## Tuning the volume per atom of YS (rock salt) through the pressure

The aim of this part of the work was to locate the pressure for which the volume per atom of YS (rock salt) equals 21.010 Å³ within a tolerance of 0.020 Å³. The calculations were carried out with PBE in CP2K. Since runs are possible only at 0, 0.5, 1 and 2 GPa, the answer is restricted to these values.

Starting at 0 GPa, we obtain 21.115 Å³. It is known that pressure lowers the volume per atom. As the current result was too high, this pointed to 1 GPa as the next setting, and the run there gave 20.899 Å³.

From a linear estimate through the previous two runs, the target should lie at about 0.49 GPa. The closest setting that can be used is 0.5 GPa, and it gives 21.006 Å³. The result is thus within the tolerance, and the search concluded after three runs in total.